At what strain along [0001] under uniaxial stress does Si (P6_3/mmc) arrive at a minimum direct gap of 1.61 eV, give or take 0.01 eV? The search below answers this with r2SCAN calculations in VASP. Because runs can only be performed at 0, +0.8, +1.6 and +2.4 %, the question comes down to choosing among these settings.

A first calculation at 0 % yields 1.38 eV. The search began at the edge of the range, where the result turned out too low. That narrowed the options to settings on one side only, and the following run, with +0.8 %, gives 1.46 eV.

A straight line through the last two runs reaches the target at about +2.30 %. The nearest available setting is +2.4 %, which gives 1.61 eV. With that, the target of 1.61 eV is met within the tolerance, and three runs turned out to be enough.

For reference, all of these runs are collected here in the sequence in which they were made.

```
strain (%)	minimum direct gap (eV)
0	1.38
0.8	1.46
2.4	1.61
```